Calculations with rSCAN in GPAW 26.7.0, carried out for one candidate at a time, are used to find which of 8 films that contain zinc has an electron affinity of 3.647 eV within 0.030 eV. All structures had been relaxed with PBEsol prior to the calculations reported here. The band gap of every candidate is known from earlier calculations and is given in the following table.

```
candidate,crystal structure,film,band gap (eV)
ZnHgTeSe(11-20),P3m1,4.3 Å,2.30
ZnO(001),rock salt,6.4 Å,1.28
Zn5Si5Te2C5S3(11-20),–,"8 Å, Te at the surface",0.81
Zn3Te2S(11-20),P3m1,6.2 Å,2.06
Zn3Se2S(100),Cmc2_1,5.9 Å,2.98
ZnSnAs2(110),I-42d,4.1 Å,1.09
ZnSiCS(11-20),–,"8 Å, S at the surface",1.01
ZnHgSeS(11-20),P3m1,8.0 Å,1.68
```

The choice of candidates rests on a trend seen in earlier results for films that contain zinc, where a larger band gap mostly comes with a smaller electron affinity.

For the first candidate, Zn5Si5Te2C5S3(11-20), the calculation gives 3.884 eV.

Since the result is too high, ZnO(001) is chosen next for its larger band gap (1.28 eV). Its calculation yields 4.017 eV.

With ZnO(001), the result moves away from the target, which shows that the band gap is not all that counts. The search is continued. A result above the target calls for a crystal with a larger band gap. The next candidate, Zn3Te2S(11-20) (2.06 eV), gives 3.660 eV.

This crystal thus meets the target of 3.647 eV within the tolerance and ends the search after three runs.